Calculations with PBE in the unnamed plane-wave code were used to find the strain along [1-100] under uniaxial stress at which Al7In2Ni6 (R3) has a volume per atom of 14.76 Å³, within 0.02 Å³. Calculations are restricted to the settings -2.4, -1.2, 0, +1.2 and +2.4 %, and no others can be run.

The first run, at 0 %, gave 14.82 Å³. The run so far gave a value that is too high, and stretching a crystal usually gives it more volume. This points towards -2.4 %, which was run next and gave 14.66 Å³. A straight line through the last two runs reaches the target at about -0.9 %. The nearest available setting, -1.2 %, was run next and gave 14.73 Å³. No setting was found that meets the tolerance. The target of 14.76 Å³ lies between the results for the neighbouring settings -1.2 % and 0 %, but neither is close enough. The closest is -1.2 %, with 14.73 Å³. A straight line between the two results reaches the target at about -0.8 %.